The target is a volume per atom of 17.53 Å³ for WMo3S8 (Pmm2), within 0.04 Å³, and the setting to find is the biaxial strain in the (001) plane. The runs used PBE+D3(BJ) in VASP. The available settings for runs are 0, +0.8, +1.6 and +2.4 %, and no others.

I started at +1.6 %, which gives 17.79 Å³. The value so far is too high. Since stretching a crystal usually gives it more volume, the next run was +0.8 %, which gave 17.55 Å³. The target is met at +0.8 %, with 17.55 Å³, after two runs in total.